## Finding the pressure that gives TaNb2N3 (Immm) a chosen volume per atom

Our task is to find the pressure at which TaNb2N3 (Immm) has a volume per atom of 10.41 Å³, within 0.01 Å³. Calculations with PBEsol, run in SIESTA, will answer it. The choice is restricted to 0, 2, 4 and 6 GPa, since these are the only settings at which a run can be made.

Our first calculation is made at 0 GPa. It gives 10.59 Å³. So far the value is too high. Physics gives a clear hint here: pressure lowers the volume per atom. Following that hint, we move to 2 GPa and obtain 10.52 Å³. The last two points, joined by a straight line, reach the target at about 5.1 GPa. At 6 GPa, the nearest setting, the result is 10.41 Å³. That is close enough to the target of 10.41 Å³, so we stop.